Determination of the biaxial strain in the (010) plane at which Sb2O3 (Pccn) attains a given band gap

For Sb2O3 (Pccn), the band gap depends on the biaxial strain in the (010) plane. The aim is to find the setting that gives 1.933 eV within a tolerance of 0.007 eV, and PBEsol calculations in VASP are used for this. It is assumed that runs are possible at -0.5, 0, +0.5 and +1 % and at no other settings.

The search is begun at -0.5 %, where 1.891 eV is found.
The first run was made at the extreme setting, and the value obtained is too low. Only settings on one side remain, so 0 % is taken next. It gives 1.938 eV.
This value is accepted, as it lies within the tolerance of the target.
If the results are interpolated, exactly 1.933 eV is expected at about -0.053 %.